To find a lattice parameter a of 4.15 Å, within 0.01 Å, among 9 crystals of space group I4/mmm that contain oxygen, we calculate the lattice parameter a of single candidates in turn, with r2SCAN+D3(BJ) in the unnamed code. We start from the mean atomic mass of the candidates, known in advance and given in the following table.

```
candidate	mean atomic mass (u)
Ca2CuBr2O2	47.93
Ba2SnO4	65.34
Ba2GeO4	58.76
Ba2SiO4	52.39
Ba2HfO4	73.88
Na2La2Si3O10	33.41
Na2La2Ti3O10	36.91
Na2La2Zr3O10	44.56
Na2La2Sn3O10	49.41
```

Earlier results for crystals of space group I4/mmm that contain oxygen show that those with a higher mean atomic mass mostly have a larger lattice parameter a. We use this to guide the choice.

1. The first candidate is Na2La2Sn3O10, and its lattice parameter a comes out as 3.97 Å.
2. Too low, then, and so the next candidate should have a higher mean atomic mass. We take Ba2GeO4 (58.76 u) and find 3.98 Å.
3. Since we are below the target, we choose a crystal with a higher mean atomic mass. Ba2HfO4, at 73.88 u, gives 4.15 Å.

The result for Ba2HfO4, 4.15 Å, meets the target. Three runs were needed in all.